# Adjusting the biaxial strain in its plane to set the band gap of PbSe (single layer)

The search concerned PbSe (single layer): at which biaxial strain in its plane would its band gap be 1.822 eV, within 0.009 eV? It was carried out with LAK in VASP. Before these calculations, the structures had been relaxed with a different method, PBEsol. No settings other than -2, -1, 0, +1 and +2 % could be used for the runs.

The first run, at -2 %, gave 1.750 eV. The opening run sat at the limit of the available settings and fell short of the target. With every remaining setting lying on one side, 0 % followed and gave 1.843 eV. The target lay between the results at -2 % and 0 %, so the next run was made at -1 %, between the two. It gave 1.799 eV. Neither of the neighbouring settings -1 % and 0 % gave a result within the tolerance, although the target of 1.822 eV lay between them. Of the two, 0 % was closer, with 1.843 eV. By a straight line between the results, the target corresponded to about -0.5 %.